# Finding a crystal among crystals that contain zirconium that has the wanted longitudinal speed of sound

Which of these 15 crystals that contain zirconium has a longitudinal speed of sound of 8.8 km/s, within 0.1 km/s? The longitudinal speed of sound is calculated with r2SCAN in VASP, one candidate at a time.

From earlier calculations, the candidates have the following values of volume per atom:

```
candidate	volume per atom (Å³)
Ba2ZrTiO6 (P4mm)	14.1
Zr2CN (P4/mmm)	12.6
ZrPd3 (Cu3Au type)	16.0
ZrPdSi (Pnma)	16.4
ZrMo2 (cubic Laves)	18.3
BaZrO3 (cubic perovskite)	15.0
ZrAlCu2 (Heusler)	14.9
ZrTiAl4O10 (Amm2)	10.6
ZrAl3 (Cu3Au type)	17.0
ZrSi (rock salt)	19.7
ZrNbCN (P4/mmm)	11.7
ZrAlC2 (P4/mmm)	11.7
KLaZr2O6 (P4/mmm)	14.1
ZrHfCN (P4/mmm)	12.3
ZrHfN2 (P4/mmm)	11.8
```

Earlier results for crystals that contain zirconium show that those with a larger volume per atom mostly have a lower longitudinal speed of sound. This helps decide which candidate to try next. The first candidate is ZrMo2, with a longitudinal speed of sound of 5.7 km/s. Since that is too low, we pick ZrTiAl4O10, whose volume per atom is smaller at 10.6 Å³. Its result is 8.8 km/s. That fits, so the search stops with this crystal.